Among 11 films with (110) faces, one with an ionisation energy of 5.95 eV, within 0.08 eV, is sought. Each candidate gets its own r2SCAN calculation in GPAW 26.7.0.

Band gap of each candidate, from earlier calculations:

```
candidate,crystal structure,film,band gap (eV)
Li2S(110),antifluorite,6.0 Å,3.646
Si2GeC(110),I-42d,3.5 Å,0.879
LiCl(110),rock salt,8.9 Å,5.785
SiGe(110),zinc blende,"7.9 Å, H-capped",1.479
MgSnAs2(110),I-42d,8.6 Å,1.125
HfO2(110),P4_2/mnm,6.9 Å,4.503
HfSnS4(110),Imma,7.8 Å,1.189
ZrO2(110),I4_1/amd,7.1 Å,3.752
InAs(110),zinc blende,4.3 Å,1.847
BSb(110),zinc blende,9.2 Å,0.320
AlCuS2(110),I-42d,7.4 Å,2.077
```

In films with (110) faces, band gap is a useful guide, since earlier results mostly pair a larger band gap with a higher ionisation energy.

A first calculation for Li2S(110) gives 5.55 eV. Since the value is too low, HfO2(110) is tried next for its larger band gap of 4.503 eV. It gives 7.80 eV. Following a straight line through the last two results, a band gap of about 3.798 eV should fit. ZrO2(110), with 3.752 eV, is the nearest remaining and gives 6.11 eV. Target 5.95 eV not reached. The rule behind the search and the results to date point to a band gap between 3.646 eV and 3.752 eV. No untried candidate lies there. The closest result came from ZrO2(110), with 6.11 eV.